This report covers a search for the pressure that gives GaIn3Te2S2 (F222) a lattice parameter b of 11.07 Å within 0.05 Å, based on MACE-MPA-0 calculations in MACE 0.3.16. Only 0, 1.5, 3, 4.5 and 6 GPa are available as settings for the runs.

The initial calculation is made at 0 GPa and returns 11.30 Å. Status: the value is too high. It is known that pressure usually shortens the lattice parameters. Setting 3 GPa lies on the side this indicates, and its result is 10.83 Å. Fitting a straight line to the last two results puts the target near 1.5 GPa. A run at 1.5 GPa, the nearest available setting, yields 11.07 Å. This agrees with the target within tolerance, which ends the search.